The in-plane stress of FeCo2 (R3m) as a function of biaxial strain in the (10-10) plane: locating a target value

Aim of this experiment: find the biaxial strain in the (10-10) plane that brings the in-plane stress of FeCo2 (R3m) to 9.1 GPa (tolerance 1.0 GPa). Method: PBEsol, as implemented in VASP 6.6.1. No settings other than -3, -1.5, +1.5 and +3 % can be used for a run.

The starting point is -1.5 %, with a result of -5.8 GPa.

Known from physics: more stretching needs more tensile stress. With the current value too low, the search moves to +3 % and obtains 8.6 GPa. This lies within the tolerance around the target of 9.1 GPa, so the search ends after two runs.